Among 11 aluminium-doped crystals that contain oxygen, one is sought whose maximum gap near the Fermi level equals 3.57 eV, to within 0.10 eV. Candidates are calculated one after another with PBEsol, using the unnamed plane-wave code. The table below lists the change in volume per atom of every candidate, taken from earlier calculations.

| candidate | crystal structure | defect | change in volume (%) |
|---|---|---|---|
| BaNi2As2O8 | R-3 | Al-doped, cell of 52 atoms | 0.306 |
| Si2SnO6 | C2 | Al-doped, cell of 36 atoms | -0.479 |
| In2Ag3BiO6 | C2/m | Al-doped, cell of 36 atoms | -3.124 |
| MgZn4O5 | C2/m | Al-doped, cell of 30 atoms | 0.865 |
| ZnGa2O4 | spinel | Al-doped, cell of 28 atoms | 0.662 |
| SiGeN2O | P2_1 | Al-doped, cell of 30 atoms | 2.248 |
| GaInO3 | P6_3/mmc | Al-doped, cell of 40 atoms | -2.232 |
| InCuO2 | R-3m | Al-doped, cell of 28 atoms | -4.290 |
| MgZnSn2O6 | R3 | Al-doped, cell of 40 atoms | -0.342 |
| Ga3InCu4O8 | P2/m | Al-doped, cell of 32 atoms | -1.017 |
| SiGe3O8 | C2 | Al-doped, cell of 48 atoms | 1.446 |

In aluminium-doped crystals that contain oxygen, a larger change in volume per atom has usually been associated with a larger maximum gap near the Fermi level. This observation, limited to aluminium-doped crystals that contain oxygen, guides the order in which candidates are examined. Starting with Al-doped MgZn4O5, the calculated maximum gap near the Fermi level amounts to 1.28 eV. The value lies below the target. The next candidate is therefore Al-doped SiGeN2O, with a larger change in volume per atom of 2.248 %, and its calculation yields 3.56 eV. Accordingly, this is the crystal sought, and no further candidates need to be examined.